We calculate the band gap of MgZn6Se7 (R3m) with PBE+D3(BJ) in SIESTA at several values of the biaxial strain in the (0001) plane, and stop when it reaches 1.444 eV within 0.009 eV. The crystal structures come from an earlier relaxation with PBE. We restrict the search to -0.8, 0, +0.8 and +1.6 %, since the setup allows runs at these settings only.

We begin with a run at 0 %, which gives 1.422 eV. This is too low, and one run does not show which way to go, so we make a second run at +0.8 %. It gives 1.361 eV. The direction is wrong, so the next run is at -0.8 %, on the opposite side. It yields 1.444 eV. The value is close enough to 1.444 eV, so no further runs follow.